Exercise: at which pressure does the Grüneisen parameter of HfC (rock salt) reach 1.710, within 0.002? We answer this with PET-OMAD-S calculations in UPET. Consider only 0, 4, 8 and 12 GPa, since runs at any other setting are not possible here.

We begin at 0 GPa and obtain 1.716.

At the outermost setting the value is too high. The remaining candidates all lie on one side, and the next is 4 GPa. This run gives 1.711. The tolerance is satisfied, and the search is complete.